We seek the strain along [0001] under uniaxial stress at which WS2 (R3m) has a band gap of 1.74 eV (tolerance 0.01 eV). The band gap is calculated with GFN1-xTB, using tblite 0.8.0. Restrict the search to -1.5, -1, -0.5 and 0 %, since these are the only settings at which runs can be carried out.

Starting at 0 %, the calculation gives 1.83 eV. The first run, at the outermost setting, gave a value that is too high. With that, the search can only move in one direction. Next comes −0.5 %, with a result of 1.80 eV. A straight line through the two latest results meets the target near −1.50 %, so the next run is at −1.5 %: 1.74 eV. The result agrees with the target of 1.74 eV within the tolerance, so no further runs are needed.

The following table sets out each run in turn, in the order in which the calculations were made.

| strain (%) | band gap (eV) |
|---|---|
| 0 | 1.83 |
| −0.5 | 1.80 |
| −1.5 | 1.74 |